## Searching crystals that contain phosphorus for a target density

The question is which of 12 crystals that contain phosphorus has a density of 11.948 g/cm³ within 0.300 g/cm³. To answer it, we calculate the density with PW91 in VASP, taking the candidates one by one.

The table below lists the mean atomic mass of every candidate, which is known in advance.

```
candidate  structure  mean atomic mass (u)
WP           WC type                107.41
HfMoPC          P3m1                 79.36
NiP             Cmcm                 44.83
Al2AsP         P-4m2                 39.96
In2AsP            Cm                 83.88
Ga4Sb2AsP         Cm                 78.54
AlGa3SbP3       Pmm2                 56.35
WP          wurtzite                107.41
V6PN2           P312                 40.52
CsMn2P2       I4/mmm                 60.95
AlGa2As2P       P3m1                 57.87
AlGa2P2N        Imm2                 40.40
```

Among crystals that contain phosphorus, a higher mean atomic mass has mostly gone together with a higher density in earlier results. We use this trend to decide which candidate to try next. Beginning with AlGa2As2P, we find a density of 4.234 g/cm³. To raise the result, a candidate with a higher mean atomic mass is selected: WP (WC type) (107.41 u), giving 12.118 g/cm³. The result lies close enough to the target of 11.948 g/cm³, and this crystal is therefore the one sought.